The aim here is to find the share of Sb replaced by As at which AlB4Sb5 (Imm2) has a volume per atom of 18.362 Å³, within 0.200 Å³. The volume per atom was calculated with PBE in VASP. Runs could be performed only at 0, 40, 60, 80 and 100 %.

We started at 100 %, which gives 15.660 Å³. Because the first run was made at an extreme setting and its value came out too low, the search can move in one direction only. With 60 %, the result is 17.530 Å³.

The linear estimate based on the last two runs is about 42 %. At 40 %, the nearest setting available, the result is 18.454 Å³. With this, the target of 18.362 Å³ is met within the tolerance, and the search is finished after three runs.

The following table gives the complete list of runs, kept in the order in which they were done.

```
share replaced (%)  volume per atom (Å³)
100                               15.660
60                                17.530
40                                18.454
```